We calculate the volume per atom of 13 crystals of three elements with MACE-MPA-0 in MACE, one candidate at a time, until one comes within 0.90 Å³ of 26.25 Å³.

The table below lists the mean atomic mass of each candidate, which is already known.

```
candidate                   mean atomic mass (u)
MgAl10In (C2/m)                            34.08
TiNbO4 (Pc)                                34.13
MgZn2Te3 (Imm2)                            89.64
Zr3Hf2Se10 (I4/mmm)                        94.69
Ti5CN4 (C2/m)                              30.74
GaSb2P3 (P-6m2)                            67.69
CsPbBr3 (cubic perovskite)                115.96
Al3In2N5 (R-3m)                            38.06
Nb4AsP3 (C2)                               67.43
Ti4TaC5 (I4/mmm)                           43.25
LaTiO3 (cubic perovskite)                  46.95
ZrGeO3 (cubic perovskite)                  42.37
Ti3NO2 (P-3m1)                             31.60
```

The search draws on a trend seen in earlier results for crystals of three elements: a higher mean atomic mass mostly comes with a larger volume per atom. The first candidate is TiNbO4, and its volume per atom comes out at 10.32 Å³. Below target. Going to a higher mean atomic mass, we calculate GaSb2P3 (67.69 u) and get 25.79 Å³. Since the value is within the tolerance, this is the crystal the search was meant to find.